The question is at which thickness of a film with (110) faces the surface energy of Ga2FePt (P4/mmm) reaches 0.88 J/m², to within 0.01 J/m². We answer it by calculation with SevenNet-0 in SevenNet. It is worth stating the constraint explicitly: the only settings available for runs are 4.2, 6.3, 8.4 and 10.5 Å.

Starting at 6.3 Å, we find 0.95 J/m².
That is too high, and from one run we cannot tell which way to go. So we try 8.4 Å as well, which gives 0.88 J/m².
The result is close enough to the target of 0.88 J/m², and no further runs are needed.